## Locating a target change in volume per atom within silver-doped crystals that contain sulfur

PBEsol calculations in Quantum ESPRESSO are used to identify, among 8 silver-doped crystals that contain sulfur, a crystal whose change in volume per atom equals -0.8 % within 0.1 %. One candidate is calculated at a time. The following table lists the candidates together with their distance to the site's neighbours, taken from earlier calculations.

| candidate | crystal structure | defect | mean distance to neighbours (Å) |
|---|---|---|---|
| Cd4Te2SeS | R3m | Ag-doped, cell of 32 atoms | 2.630 |
| Zn4Cd2SeS5 | P3m1 | Ag-doped, cell of 36 atoms | 2.509 |
| Sr2MgSO6 | Fm-3m | Ag-doped, cell of 40 atoms | 2.189 |
| Cu2ZnSnS4 | I-42m | Ag-doped, cell of 32 atoms | 2.454 |
| CuInS2 | I-42d | Ag-doped, cell of 32 atoms | 2.478 |
| HfZnCu2S4 | I-4 | Ag-doped, cell of 32 atoms | 2.474 |
| Cd3HgS4 | P-43m | Ag-doped, cell of 32 atoms | 2.469 |
| ZnHgTeS | P3m1 | Ag-doped, cell of 32 atoms | 2.495 |

Candidates are selected on the basis that, for silver-doped crystals that contain sulfur, earlier results mostly link a larger distance to the site's neighbours with a smaller change in volume per atom.

For Ag-doped HfZnCu2S4, chosen as the starting candidate, the change in volume per atom is found to be 1.6 %. A larger distance to the site's neighbours is sought next because the value is too high, and Ag-doped Cd4Te2SeS, with a distance to the site's neighbours of 2.630 Å, gives -0.9 %. With this value, the target of -0.8 % is reached, and this crystal was taken as the answer after two runs.